At which biaxial strain in the (001) plane the in-plane stress of NiIrRu2Si8 (P2/m) reaches -0.555 GPa, within 0.100 GPa, is determined below by a series of PBEsol calculations in VASP 6.6.1. The available runs are restricted to the settings -1, -0.5, +0.5 and +1 %.

A first calculation at +0.5 % gives 0.695 GPa.

The last value was too high. Because more stretching needs more tensile stress, the search continued at -0.5 %, where the value is -0.592 GPa.

This meets the target within the tolerance, and the search is concluded.

From interpolation between the runs, exactly -0.555 GPa corresponds to a setting of about -0.471 %.